**Adjusting pressure to reach a set elastic constant C44 for LiGa2Ir (Heusler)**

This report covers a search for the pressure that gives LiGa2Ir (Heusler) an elastic constant C44 of 91 GPa within 1 GPa, based on PET-OMAD-S calculations in UPET 0.3.1. Only 0, 3, 6, 9 and 12 GPa are available as settings for the runs.

The first run, at 0 GPa, gives 81 GPa.

With 3 GPa, the next run gives 86 GPa. This follows from the first run, which used the outermost setting and returned a value that was too low, so only one side of the range was left to search.

A straight line through the two latest points meets the target near 6.0 GPa, so 6 GPa is chosen. Result: 91 GPa.

This is within tolerance of the target, and the search ends.